### Finding the biaxial strain in the (010) plane that gives TiTa (Cmmm) the wanted in-plane stress

The question for TiTa (Cmmm) is which biaxial strain in the (010) plane puts its in-plane stress at 0.88 GPa, allowing 0.20 GPa either way. We find out with PBEsol calculations in the unnamed plane-wave code. Only the settings -1, -0.5, +0.5 and +1 % were available for the calculations.

Starting with −0.5 %, we get −0.89 GPa. The value so far is too low. Since more stretching needs more tensile stress, the next setting should lie on the side that corrects this, so we try +1 %, which gives 1.90 GPa. Drawing a straight line through the last two results, we expect the target at about +0.45 %. The nearest setting we can use is +0.5 %. It gives 0.94 GPa. That is close enough to the target of 0.88 GPa, and the search stops after three runs.